**The share of Cl replaced by Br at which LiH2ClO (Cmcm) has the wanted lattice parameter c**

Goal: find the share of Cl replaced by Br at which LiH2ClO (Cmcm) has a lattice parameter c of 7.787 Å (±0.010 Å). All runs used PBEsol in ABINIT. Runs are only available at 0, 25, 50, 75 and 100 %.

A first run at 50 % gives 7.629 Å. Too low, but one run can't show which way to move. A second run at 25 %: 7.577 Å.

That made it worse, so the next run is at 75 % on the other side, giving 7.706 Å. That moved the right way but too little. At 100 % I get 7.787 Å. Close enough to 7.787 Å, so that ends the search after four runs.

All runs, in the order they were made:

| share replaced (%) | c (Å) |
|---|---|
| 50 | 7.629 |
| 25 | 7.577 |
| 75 | 7.706 |
| 100 | 7.787 |